We look for the share of Ga replaced by Al that gives Ga4In2As3P3 (Cm) a lattice parameter a of 4.0194 Å, within 0.0005 Å, using r2SCAN calculations in VASP. The available runs cover 0, 12.5, 62.5, 75 and 100 % and nothing in between.

The search opens at 0 %, where the result is 4.0093 Å. With the first run at an extreme setting already falling short, the search can move in one direction only. It continues with 62.5 % and obtains 4.0168 Å. A linear estimate from the last two results points to about 84 %. We run the nearest available setting, 75 %, and get 4.0179 Å. The last two results, joined by a straight line, suggest about 92 %. At 100 %, the nearest setting on offer, the value is 4.0196 Å. With the target reached within the tolerance, no further runs are needed. In total the search took four runs.